Problem: determine the strain along [100] under uniaxial stress that gives Ge3SnPb2 (I-4m2) a volume per atom of 31.1 Å³ ± 0.1 Å³. Method: PBEsol, as run in VASP. The setting can take only the values 0, +1.5, +3 and +4.5 %, and each run uses one of these.

A first calculation at 0 % gives 30.6 Å³. So far the value is too low. It is known that stretching a crystal usually gives it more volume. The search therefore moves to +3 %, with the result 30.9 Å³. A straight line through the last two points puts the target near +5.0 %. We run at +4.5 %, the nearest available setting, and obtain 31.1 Å³. The target is reached within the tolerance after three runs, and the search ends here.